Identifying a crystal with a given ionisation energy among films with (100) faces

We search 9 films with (100) faces for one with an ionisation energy of 4.69 eV to within 0.10 eV. Candidates are calculated one after another using r2SCAN in GPAW 26.7.0.

As a starting point, the table below gives the band gap of each candidate, taken from earlier calculations.

| candidate | crystal structure | film | band gap (eV) |
|---|---|---|---|
| TaAs(100) | I4_1md | 3.5 Å | 0.23 |
| HfSiO4(100) | P-42_1m | 9.0 Å | 5.19 |
| HfSnO4(100) | Cmmm | 13.5 Å | 2.05 |
| SiGe2(100) | Imma | 7.9 Å, H-capped | 1.45 |
| Zn3TeSeS(100) | Imm2 | 4.0 Å | 2.37 |
| KCdSb(100) | P4/nmm | 4.8 Å | 0.91 |
| Ag3PSe4(100) | Pmn2_1 | 11.8 Å | 1.22 |
| Ga2InSb3(100) | I-4m2 | 8.9 Å | 0.73 |
| NbSi2BiO8(100) | I-4m2 | 6.8 Å | 2.48 |

Earlier results for films with (100) faces show that those with a larger band gap mostly have a higher ionisation energy. This tendency guides the choice among the candidates. We start with KCdSb(100), which gives 2.98 eV. Since the result is too low, the next candidate should have a larger band gap. We choose NbSi2BiO8(100), with 2.48 eV, and obtain 6.88 eV. The last two results define a straight line that reaches the target at a band gap of about 1.60 eV. The nearest candidate still available is SiGe2(100), with 1.45 eV, and its result is 4.64 eV. This crystal matches the target of 4.69 eV within the tolerance and is the one that was looked for.